Problem: find the share of Mg replaced by Cd for which the density of SrMg2BiSb (P3m1) is 5.394 g/cm³, within 0.090 g/cm³. Method: calculations with r2SCAN, carried out in the unnamed code. Keep in mind that the crystal can be computed at 0, 25, 50, 75 and 100 % only.

A first run is made at 50 %, and it gives 5.878 g/cm³.

Too high so far. To learn which way the value moves, we make a second run at 100 %, which gives 6.728 g/cm³.

From a straight line through the two latest points, the target should be near 22 %. At 25 %, the nearest possible setting, we get 5.425 g/cm³.

No more runs are needed, since this result is within the tolerance of the target.